**The mean nearest-neighbour distance of crystals of space group P4/mbm: picking a crystal that meets a target**

The task: among 10 crystals of space group P4/mbm, find one with a mean nearest-neighbour distance of 2.20 Å, give or take 0.03 Å. Each candidate is calculated separately with MACE-MPA-0, using MACE.

To guide the choice, we use the mean atomic mass, which is known for all candidates:

| candidate | mean atomic mass (u) |
|---|---|
| NaTaO3 | 50.4 |
| La3Si2 | 94.6 |
| SrZrO3 | 45.4 |
| NaNbO3 | 32.8 |
| Sr2Pb3 | 159.4 |
| SrTiO3 | 36.7 |
| SrHfO3 | 62.8 |
| Zr2InNi2 | 82.9 |
| LiRh2Si2 | 53.8 |
| Rb2BrF | 67.5 |

Among crystals of space group P4/mbm, a higher mean atomic mass has mostly gone with a larger mean nearest-neighbour distance in earlier results, which tells us where to look.

1. We start with NaTaO3, which gives 2.11 Å.
2. Since the result is too low, SrHfO3 comes next. Its mean atomic mass of 62.8 u is higher. The calculation gives 2.20 Å.

This crystal fits the target, and the search is done.